Using PBE in CP2K 2026.2, we look for the biaxial strain in the (010) plane at which HfTiSi4 (Amm2) reaches a volume per atom of 14.6 Å³, allowing a deviation of 0.1 Å³. It is worth keeping in mind that the runs are limited to a fixed set of settings, namely -3.6, -2.4, -1.2 and 0 %.

We start at 0 % and obtain 15.3 Å³. Our current result is too high. We know from physics that stretching a crystal usually gives it more volume. This points to -1.2 % as the next setting, and the calculation gives 15.1 Å³. A linear estimate based on the last two runs places the target at roughly -4.2 %. At -3.6 %, the closest setting we can use, the result is 14.6 Å³. This result is close enough to the target of 14.6 Å³, and the search stops after three runs.